Which value of the biaxial strain in the (001) plane brings Si2As3PO14 (P1) to the wanted density

My goal was a density of 4.167 g/cm³ for Si2As3PO14 (P1), within 0.010 g/cm³, by adjusting the biaxial strain in the (001) plane. I did the calculations in UPET 0.3.1 at the PET-OMAD-S level. Runs are possible only at -2, -1, 0, +1 and +2 %.

I started at 0 % and got 4.228 g/cm³. The last result was too high, and since stretching a crystal usually lowers its density, +2 % was the sensible next setting. That run gave 4.117 g/cm³. A straight line through the last two runs reaches the target at about +1.1 %. The nearest setting I could use was +1 %, and it gave 4.173 g/cm³. That falls within the tolerance, so I did not need further runs. It took three runs in all.